### The strain along [010] under uniaxial stress needed for a given volume per atom of SiGe (Ama2)

The aim is a volume per atom of 21.37 Å³ for SiGe (Ama2), within 0.02 Å³, by changing the strain along [010] under uniaxial stress. Each setting was calculated with PBEsol, using GPAW 26.7.0. Since the calculations can only be done at -2, -1, 0, +1 and +2 %, the question really comes down to which of these settings gets closest.

A first run at 0 % gives 21.45 Å³. The current result is too high, and stretching a crystal usually gives it more volume. Putting those two together, the next setting to try was -2 %. It gave 21.27 Å³.

From the last two runs, a linear estimate gives about -0.9 %. Taking the nearest available setting, -1 %, the result is 21.36 Å³. This is close enough to the target of 21.37 Å³, and the search ends after three runs.